**Selecting among chlorine-doped crystals by substitution energy**

Which of 9 chlorine-doped crystals has a substitution energy of −0.302 eV, within 0.060 eV? The substitution energy is determined for one candidate at a time with VASP 6.6.1 using PBE+D3(BJ). Previous calculations have established the distance to the site's neighbours for each candidate, and the table that follows gathers these results.

```json
[
  {"candidate": "Sb2Te2S", "crystal structure": "R3m", "defect": "Cl-doped, cell of 35 atoms", "mean distance to neighbours (Å)": 2.9793},
  {"candidate": "HfSeS", "crystal structure": "P-6m2", "defect": "Cl-doped, cell of 24 atoms", "mean distance to neighbours (Å)": 2.6596},
  {"candidate": "MoSeS", "crystal structure": "C2/m", "defect": "Cl-doped, cell of 24 atoms", "mean distance to neighbours (Å)": 2.4912},
  {"candidate": "PdPtTe2S2", "crystal structure": "Pm", "defect": "Cl-doped, cell of 24 atoms", "mean distance to neighbours (Å)": 2.5323},
  {"candidate": "ZrHfSe2S2", "crystal structure": "P3m1", "defect": "Cl-doped, cell of 24 atoms", "mean distance to neighbours (Å)": 2.6700},
  {"candidate": "Sb4Te3Se3", "crystal structure": "P-1", "defect": "Cl-doped, cell of 30 atoms", "mean distance to neighbours (Å)": 3.1321},
  {"candidate": "NbMoSe2S2", "crystal structure": "P3m1", "defect": "Cl-doped, cell of 24 atoms", "mean distance to neighbours (Å)": 2.4743},
  {"candidate": "PtSn2Se4S2", "crystal structure": "Cm", "defect": "Cl-doped, cell of 27 atoms", "mean distance to neighbours (Å)": 2.6751},
  {"candidate": "W3MoSe6S2", "crystal structure": "P3m1", "defect": "Cl-doped, cell of 36 atoms", "mean distance to neighbours (Å)": 2.5000}
]
```

Among chlorine-doped crystals, earlier results indicate that a larger distance to the site's neighbours mostly goes together with a lower substitution energy, which served as a guide in selecting the next candidate. Cl-doped ZrHfSe2S2 is taken as the first candidate and yields 0.025 eV. As the result exceeds the target, the search turns to a crystal with a larger distance to the site's neighbours, namely Cl-doped PtSn2Se4S2 (2.6751 Å), and obtains 0.183 eV. Against expectation, Cl-doped PtSn2Se4S2 takes the search further from the target, showing that the distance to the site's neighbours does not account for everything. Because the last value is too high, Cl-doped Sb2Te2S is chosen next for its larger distance to the site's neighbours of 2.9793 Å, yielding −0.200 eV. Joining the last two results by a straight line suggests a distance to the site's neighbours near 3.0603 Å. The nearest remaining candidate is Cl-doped Sb4Te3Se3, with 3.1321 Å, for which the result is −0.286 eV. As this result meets the target within the tolerance, this crystal is the one being looked for, and the search was complete after four runs.